Search over biaxial strain in the (0001) plane for the target volume per atom of Cd2PI (R3m)

For Cd2PI (R3m), we vary the biaxial strain in the (0001) plane and calculate the volume per atom with LDA in CP2K 2026.2 until it meets 29.84 Å³, within 0.03 Å³. The available runs cover -1.5, -1, -0.5 and 0 % and no other settings.

At 0 %, the first calculation yields 30.04 Å³.

The value so far is too high. Since stretching a crystal usually gives it more volume, the search moves to -0.5 %, which gives 29.84 Å³.

The search ends at -0.5 % with 29.84 Å³, close enough to 29.84 Å³, after two runs.